We search 12 crystals of three elements for one with an effective electron mass of 0.322 mₑ. A deviation of up to 0.030 mₑ is accepted. Each candidate is calculated in turn with AM05 in VASP 6.6.1. All structures had already been relaxed with r2SCAN. This is a different method from the one used for the values.

The table below gives the band gap for each candidate. These values come from earlier calculations.

| candidate | band gap (eV) |
|---|---|
| Zn4Te3S (Cm) | 0.68 |
| ZnMoO4 (I4_1/a) | 1.66 |
| Ag3PS3 (R3c) | 1.20 |
| CaZrO3 (Cmcm) | 3.56 |
| Ga2HgSe4 (I-4) | 0.98 |
| Zr3Ge3N8 (C2) | 1.59 |
| Au3PS3 (R3c) | 1.68 |
| ScTaO4 (P2_1/c) | 2.62 |
| Ga2HgS4 (I-4) | 1.65 |
| Ti2N2O (Cmc2_1) | 2.08 |
| K2SnBr6 (Fm-3m) | 1.19 |
| ZnCdSe2 (P-4m2) | 0.77 |

Earlier results for crystals of three elements show a pattern. Those with a larger band gap mostly have a larger effective electron mass. This guides our choice among them. The first crystal tried is ZnMoO4. The result is 1.010 mₑ. This result is too high. A crystal with a smaller band gap is tried next. That is Zn4Te3S, with a band gap of 0.68 eV. It gives 0.117 mₑ. By a straight line through the last two results, the target lies near a band gap of 0.90 eV. We take Ga2HgSe4, whose band gap of 0.98 eV is closest among those left. It gives 0.113 mₑ. The value for Ga2HgSe4 went away from the target. This contradicts the rule of thumb. The band gap is only part of the picture. The search goes on from here. Since the result is too low, the next candidate has a larger band gap. It is Zr3Ge3N8, whose band gap is 1.59 eV. The calculation gives 0.675 mₑ. The last two results define a straight line. That line reaches the target at a band gap of about 1.21 eV. Of the candidates left, Ag3PS3 is nearest (1.20 eV). It yields 0.449 mₑ. Since the result is too high, the next candidate has a smaller band gap. It is K2SnBr6, whose band gap is 1.19 eV. The calculation gives 0.319 mₑ. This value is close enough to 0.322 mₑ. The search is complete after six runs.